# A target minimum direct gap among crystals that contain zirconium

The task: find one of 13 crystals that contain zirconium whose minimum direct gap is 1.425 eV, within 0.100 eV. We calculate candidates one by one with r2SCAN in VASP.

For each candidate, earlier calculations provide the formation energy. We list these values below.

| candidate | structure | formation energy (eV/atom) |
|---|---|---|
| Zr2HfS6 | P-3m1 | -1.501 |
| Th2ZrO6 | P-3m1 | -4.028 |
| Zr2HfGeO8 | Amm2 | -3.191 |
| BaCaZrHfO6 | I-4 | -3.650 |
| ZrNiO3 | R3c | -2.693 |
| ZrHfO4 | P-4m2 | -3.827 |
| ZrS2 | Pca2_1 | -1.714 |
| Sr2ZrHfO6 | Fm-3m | -3.658 |
| SrZrO3 | P4mm | -3.598 |
| BaZrAl2O6 | P4/mmm | -3.218 |
| Zr2HfTiO8 | P2 | -3.676 |
| ZrS2 | I4_1/amd | -1.709 |
| PbZrO3 | Pnma | -2.755 |

Earlier data on crystals that contain zirconium show a trend. Those with a higher formation energy mostly have a smaller minimum direct gap. We let this trend guide the search. Candidate one is ZrNiO3. The calculation gives 2.766 eV. Above the target. Next comes ZrS2 (Pca2_1), with a higher formation energy of -1.714 eV/atom. It gives 1.466 eV. This is the crystal we are looking for, so the search ends.